### Target volume per atom: a search over crystals of space group C2/m

Which of 11 crystals of space group C2/m has a volume per atom of 8.39 Å³, within 1.00 Å³? We compute the volume per atom one candidate at a time with PBE+D3(BJ) in VASP.

The mean atomic mass is already known for all candidates:

```
candidate,mean atomic mass (u)
I,126.9
WS2,82.7
MoS2,53.4
Sc,45.0
MnO2,29.0
BN,12.4
Na,23.0
HgH4C4N2Cl2,27.0
HgC2S2N2,45.2
C,12.0
Ga2O3,37.5
```

For crystals of space group C2/m, earlier results mostly pair a higher mean atomic mass with a larger volume per atom, and this guides the search.

The search begins with Ga2O3, at 10.79 Å³. Too high. Next is MnO2, with the lower mean atomic mass of 29.0 u, giving 10.99 Å³. Contrary to the rule of thumb, MnO2 moved the result away from the target. The mean atomic mass alone does not decide, and the search continues. Since the value is too high, we pick Na with its lower mean atomic mass (23.0 u) and obtain 33.95 Å³. The result for Na moved away from the target, against the rule of thumb, so the mean atomic mass is not all that counts. The search continues. Since the value is too high, we pick C with its lower mean atomic mass (12.0 u) and obtain 8.82 Å³. That matches 8.39 Å³ within tolerance, and this crystal is the one looked for, found after four runs.